## Search over pressure for a target density of VGaPb2O6 (P4/mmm)

Calculations with PBEsol in CP2K 2026.2 are used to find the pressure at which the density of VGaPb2O6 (P4/mmm) comes to 8.97 g/cm³, within 0.03 g/cm³. The choice of setting is confined to 0, 4, 8 and 12 GPa, as runs cannot be performed anywhere else.

A first run was made at 8 GPa, giving 9.16 g/cm³. The value obtained so far is too high. Since pressure raises the density, the next run is made with 4 GPa, which gives 8.98 g/cm³. The value is accepted, since it falls within the tolerance of the target. The search ends after two runs.